Search among crystals of space group P3m1 for a given minimum direct gap

Which of the 11 crystals of space group P3m1 has a minimum direct gap of 3.202 eV, within 0.090 eV, is found by calculating candidates in turn with r2SCANh in VASP 6.6.1. The geometries come from an earlier relaxation with PBE. The mean atomic mass is already known for each candidate and is listed below.

```
candidate  mean atomic mass (u)
In2AsP                     83.9
Al2GaAs3                   58.1
TiSiC2                     25.0
Al2AsP                     40.0
Ga2AsP                     61.3
ScCuS2                     43.2
Al2GaSb3                   81.5
Al2GaP3                    36.1
Pb2TeSe                   155.2
ScBN2                      20.9
Ga2InAs2P                  72.5
```

Among crystals of space group P3m1, a higher mean atomic mass has mostly gone with a smaller minimum direct gap in earlier results. The search uses this as a guide. First candidate: Al2GaAs3, with 1.909 eV. Too low. Next is a crystal with a lower mean atomic mass, namely ScBN2 (20.9 u), which gives 3.164 eV. This is the crystal that was looked for. The search took two runs.